For In5Ni2Ag2Bi (P3m1), we need the pressure at which its volume per atom comes to 20.61 Å³ within 0.03 Å³. We find it with r2SCAN runs in VASP 6.6.1. Any run has to use one of 0, 0.5, 1, 1.5 and 2 GPa.

First, at 0 GPa: 21.19 Å³.

It is known that pressure lowers the volume per atom. As the current value is too high, the search moves to 1 GPa and obtains 20.89 Å³.

A straight line through the last two runs reaches the target at about 1.93 GPa. The nearest available setting is 2 GPa, which gives 20.60 Å³.

The target of 20.61 Å³ is thus met within the tolerance after three runs.